The question is at which pressure the volume per atom of Na2TaNbO6 (Pmm2) reaches 12.01 Å³, within 0.04 Å³. I answered it with r2SCAN calculations in VASP 6.6.1. Keep in mind that I can only compute at 0, 3, 6, 9 and 12 GPa.

My first run was at 0 GPa, which gives 12.39 Å³. At this point the value is too high. Since pressure lowers the volume per atom, I moved to 3 GPa, which gave 12.17 Å³. A linear estimate from the last two runs gives roughly 5.2 GPa, so the next run was at 6 GPa, the closest I can do, with 12.00 Å³. That falls inside the tolerance, and the search took three runs in total.